Of 9 crystals that contain indium, one is sought whose isotopically pure lattice thermal conductivity at 300 K comes to 21.6 W/(m K), within 3.0 W/(m K). Each candidate is calculated in turn with r2SCAN in the unnamed code.

The mean atomic mass of each candidate is already known:

| candidate | structure | mean atomic mass (u) |
|---|---|---|
| Al3InN4 | Pmm2 | 31 |
| Ga2In3P5 | Imm2 | 64 |
| AlIn2As3 | P3m1 | 80 |
| AlGa2In2N5 | I-4m2 | 47 |
| AlGaIn2P4 | P-4m2 | 56 |
| AlIn2As2P | Cm | 73 |
| Ga4In3As7 | R3m | 82 |
| RbInTe2 | I4/mcm | 114 |
| AlIn2P3 | P3m1 | 58 |

Earlier results for crystals that contain indium show that those with a higher mean atomic mass mostly have a lower isotopically pure lattice thermal conductivity at 300 K. This guides the choice among the candidates. The calculation for AlGa2In2N5 comes first and yields 83.4 W/(m K). This is too high, so the next candidate has a higher mean atomic mass: Ga4In3As7, at 82 u. It gives 16.2 W/(m K). Drawing a straight line through the last two results gives a mean atomic mass of about 79 u. AlIn2As3, with 80 u, lies nearest and yields 19.8 W/(m K). The result lies within the tolerance, so this crystal is the one sought. The search took three runs.